Searching over pressure for a target lattice parameter a in LaScO3 (R-3c)

The task is to find the pressure at which LaScO3 (R-3c) has a lattice parameter a of 5.71 Å. A result within 0.01 Å counts. We use SCAN in VASP. Keep in mind that we cannot pick any setting we like. Runs exist for 0, 2, 4 and 6 GPa and nothing else.

We begin with a run at 4 GPa. It returns 5.73 Å. So far the value is too high. Since pressure usually shortens the lattice parameters, the search moves to 6 GPa. That run gives 5.71 Å. The result lies within the tolerance. The search is over after two runs.